This section searches 11 crystals of space group F-43m for a crystal with a density of 3.955 g/cm³, allowing a deviation of 0.300 g/cm³. Calculations with PET-OMat-S in UPET are carried out for one candidate after another.

Before the search, the mean atomic mass of all candidates is known. The values are given below.

```
candidate   mean atomic mass (u)
SrCaTiFeO6                    33
Al4FeHgSe8                    71
CoNi2Ru                       69
NaLaTaFeO6                    49
CdAu2Sn                      156
NaLiV4O8                      26
LaScCrGa6                     73
TiNi4GeO8                     35
HfSiO4                        45
LuInCuAu                     138
BaSeO4                        47
```

Earlier results for crystals of space group F-43m indicate that the mean atomic mass and the density mostly rise together. Candidates with a higher mean atomic mass are therefore expected to have a higher density.

The search begins with Al4FeHgSe8, and the calculation gives 5.206 g/cm³.

Because the last result is too high, the search moves to a crystal with a lower mean atomic mass, namely NaLaTaFeO6 (49 u). The result is 6.818 g/cm³.

Here the rule of thumb fails: NaLaTaFeO6 moves the result away from the target. The mean atomic mass alone cannot predict the outcome, so the search proceeds. Since the result is above the target, a crystal with a lower mean atomic mass is chosen next. This is NaLiV4O8, whose mean atomic mass is 26 u, and its result is 3.810 g/cm³.

Since this result is within the tolerance of the target value, the search among the candidates is complete.